This search covers 11 crystals of space group P3m1 that contain oxygen. The target is a maximum zone-centre phonon frequency without LO shift of 491.9 cm⁻¹, within 10.0 cm⁻¹, calculated with MACE-MPA-0 in MACE 0.3.16 for one candidate at a time. For each candidate, previous calculations provide the mean nearest-neighbour distance, as shown below.

```
candidate	mean nearest-neighbour distance (Å)
LaGdTeO2	2.50
Sn3CO8	1.69
AlCuO2	1.83
Zn2GeO3	2.02
ScInO3	2.14
BaSrCaMgSn2O8	2.08
LuYO3	2.25
ZnGeO2	2.03
MgCd2Cu3O6	2.02
ZrTaNbO6	2.14
GaCdCuO3	2.11
```

Within crystals of space group P3m1 that contain oxygen, earlier data show that crystals with a larger mean nearest-neighbour distance mostly have a lower maximum zone-centre phonon frequency without LO shift. This is used to direct the search.

Starting with ZrTaNbO6, the result is 530.4 cm⁻¹. The result exceeds the target, so the search turns to a larger mean nearest-neighbour distance. With LuYO3, whose mean nearest-neighbour distance is 2.25 Å, the value is 493.3 cm⁻¹. This crystal is the one sought, and the search ends here.